To find out which biaxial strain in the (001) plane gives InCuGeS4 (I-4) a density of 3.81 g/cm³, within 0.01 g/cm³, we carry out a series of PBE calculations in GPAW 26.7.0. Calculations are available only at the following settings: -2.4, -1.2, 0, +1.2 and +2.4 %.

We begin at 0 % and obtain 3.89 g/cm³.
With the result too high, we can rely on a simple physical fact: stretching a crystal usually lowers its density. The setting that this suggests next is +1.2 %, and it gives 3.85 g/cm³.
A straight line through the last two runs reaches the target at about +2.4 %. The nearest available setting is +2.4 %, which gives 3.81 g/cm³.
That is close enough to the target of 3.81 g/cm³, and the search stops.

To summarise the procedure, the runs are set out below in the order in which they were carried out.

```
strain (%)  density (g/cm³)
0                      3.89
1.2                    3.85
2.4                    3.81
```